### Finding the share of Y replaced by Al at which YScN2 (C2) reaches a set mean nearest-neighbour distance

This search looks for the share of Y replaced by Al that gives YScN2 (C2) a mean nearest-neighbour distance of 2.0878 Å, within 0.0020 Å. All runs use PBE in VASP 6.6.1. The available settings are 0, 33.3, 66.7 and 100 %. No others can be run.

At 100 %, the first calculation gives 2.0821 Å. An extreme setting was used for the first run. The value it gave was too low. The search can only move one way from there. 66.7 % came next. It gave 2.0872 Å. The value is within the tolerance. The target was 2.0878 Å. Runs made: two runs.